### Which of the crystals that contain hafnium has the wanted formation energy

The question was which of these 17 crystals that contain hafnium has a formation energy of -0.616 eV/atom, give or take 0.100 eV/atom. I ran the candidates one by one with AM05 in SIESTA 5.4.2.

The table lists the mean nearest-neighbour distance of every candidate. These values come from earlier calculations.

| candidate | structure | mean nearest-neighbour distance (Å) |
|---|---|---|
| Hf3C2N | I4/mmm | 2.28 |
| HfGeO4 | P-42_1m | 1.95 |
| Hf2TiMoSi8 | P2 | 2.54 |
| Hf2TiNbN4 | Pmmm | 2.19 |
| Sr2HfPbO6 | I4/m | 2.18 |
| Sr2Hf2Pb2As | Cc | 2.89 |
| Sr2ZrHfS2O4 | I4/m | 2.33 |
| ZrHfTi2N4 | P2/m | 2.16 |
| ZrHf9 | P-6m2 | 3.10 |
| ZrHf | WC type | 3.13 |
| HfTiWMoO8 | Pm | 1.98 |
| HfSn3F10 | Pmmm | 2.30 |
| Hf2Ti2CN | I-4m2 | 2.15 |
| ZrHfSiGeO8 | I-4 | 1.80 |
| HfSiO4 | F-43m | 1.68 |
| HfCu | CsCl type | 2.76 |
| HfTiO4 | P-4m2 | 1.98 |

I chose by mean nearest-neighbour distance. In earlier results for crystals that contain hafnium, crystals with a larger mean nearest-neighbour distance mostly have a higher formation energy. The first run was for HfCu. It gave a formation energy of -0.082 eV/atom. The value was too high, so the next candidate needed a smaller mean nearest-neighbour distance. Hf2TiMoSi8 has 2.54 Å. Its result was -0.643 eV/atom. This one fits, so I stopped here.